### Which biaxial strain in the (0001) plane gives In2Se3 (P6_1) the volume per atom we want?

At which biaxial strain in the (0001) plane does the volume per atom of In2Se3 (P6_1) reach 28.54 Å³, to within 0.04 Å³? Calculations with PBEsol in VASP 6.6.1 can answer that. The search is confined to -1, -0.5, 0, +0.5 and +1 %, as these are the only settings at which runs can be made.

To begin with, a calculation at 0 % yields 28.69 Å³. The result so far is too high, and physics points the way: stretching a crystal usually gives it more volume. Moving accordingly to −1 % gives 28.36 Å³.

A straight line through the last two runs reaches the target at about −0.45 %. The nearest available setting is −0.5 %, which gives 28.52 Å³. That meets the target within the tolerance, so no further runs are needed.